Selecting one of the crystals of space group Pnma by its band gap

Among 16 crystals of space group Pnma, we look for a band gap of 2.35 eV. A deviation of up to 0.20 eV is accepted. Candidates are calculated one by one with PBE, using GPAW.

We already know the formation energy of every candidate from earlier calculations. Here they are.

| candidate | formation energy (eV/atom) |
|---|---|
| CsI3 | -1.0040 |
| HfMoC | -0.4163 |
| VGe2 | -0.1247 |
| NbAsO5 | -1.9100 |
| YHO2 | -2.6479 |
| MnP | -0.6274 |
| SrBr2 | -2.2523 |
| NaSbO3 | -1.5286 |
| HfCrC | -0.3011 |
| CsSrBr3 | -2.1334 |
| Na2S | -1.0482 |
| ScHO2 | -2.6100 |
| Bi2Se3 | -0.3612 |
| TlAgSe | -0.2339 |
| TiB | -0.8332 |
| TlAgTe | -0.2064 |

For crystals of space group Pnma, a higher formation energy mostly means a smaller band gap. We use this to choose the next candidate.

1. We calculate SrBr2 first. It gives 4.42 eV.
2. The result is above the target. Next: a crystal with a higher formation energy, namely Na2S (-1.0482 eV/atom). Result: 2.16 eV.

So this is the crystal we were looking for.